Finding the shear strain between [001] and [110] that gives MgSe (zinc blende) the wanted band gap

What we want is the shear strain between [001] and [110] at which MgSe (zinc blende) has a band gap of 3.295 eV, give or take 0.006 eV. To find it, we run r2SCAN calculations in the unnamed plane-wave code. The runs available to us cover 0, +1.12, +2.25 and +3.38 %, and nothing in between.

First we try +2.25 %, which gives 3.259 eV.

Lower than we want. A single run can't show the direction, so we take 0 % next and get 3.334 eV.

From a linear estimate based on the last two runs, the target should be near +1.2 %, so the next run is at +1.12 %, the nearest available, giving 3.298 eV.

Close enough to 3.295 eV, and the search ends after three runs.